Using PBE in VASP 6.6.1, we calculate the surface energy of one candidate at a time, looking among 10 films with (11-20) faces for one that gives 0.387 J/m² within 0.070 J/m².

From earlier calculations, we already know the mean nearest-neighbour distance of each candidate. They are listed here.

<table>
<tr><th>candidate</th><th>crystal structure</th><th>film</th><th>mean nearest-neighbour distance (Å)</th></tr>
<tr><td>ZrTiC2(11-20)</td><td>R-3m</td><td>6.4 Å</td><td>2.07</td></tr>
<tr><td>Mg3ZnO4(11-20)</td><td>R-3m</td><td>6.0 Å</td><td>2.01</td></tr>
<tr><td>Cd3TeSe2(11-20)</td><td>P3m1</td><td>9.0 Å</td><td>2.67</td></tr>
<tr><td>FeCo(11-20)</td><td>WC type</td><td>8.7 Å</td><td>2.42</td></tr>
<tr><td>MgHf(11-20)</td><td>WC type</td><td>7.6 Å</td><td>2.95</td></tr>
<tr><td>LaYO3(11-20)</td><td>P3m1</td><td>3.8 Å</td><td>2.18</td></tr>
<tr><td>AgBiS2(11-20)</td><td>R-3m</td><td>4.0 Å</td><td>2.44</td></tr>
<tr><td>AlGaInN3(11-20)</td><td>P3m1</td><td>9.9 Å</td><td>1.93</td></tr>
<tr><td>InPdSn(11-20)</td><td>P3m1</td><td>8.6 Å</td><td>2.69</td></tr>
<tr><td>PdSe(11-20)</td><td>NiAs type</td><td>3.9 Å</td><td>2.51</td></tr>
</table>

Among films with (11-20) faces, earlier results show that the surface energy is mostly lower when the mean nearest-neighbour distance is larger. This guides our choice of candidate.

We start with Cd3TeSe2(11-20). The calculation gives 0.212 J/m². The result is below the target. Following the rule of thumb, we move to a smaller mean nearest-neighbour distance and choose PdSe(11-20) (2.51 Å), which gives 0.356 J/m². This crystal matches the target closely enough, and the search is complete.